A search over the pressure for a target mean nearest-neighbour distance of GeSe (rock salt)

The target is a mean nearest-neighbour distance of 2.809 Å for GeSe (rock salt), with a tolerance of 0.003 Å. The setting to be varied is the pressure. All runs use AM05 in SIESTA. Only the settings 0, 1, 2 and 4 GPa can be computed. Values between them are not available.

A first calculation at 0 GPa yields 2.823 Å.

The current value is too high. We recall that pressure usually brings the atoms closer together. This points to 2 GPa as the next setting, and the calculation gives 2.794 Å.

A straight line through the last two runs reaches the target at about 1.0 GPa. The nearest available setting is 1 GPa. It gives 2.807 Å.

That value falls within the tolerance, and the search stops here.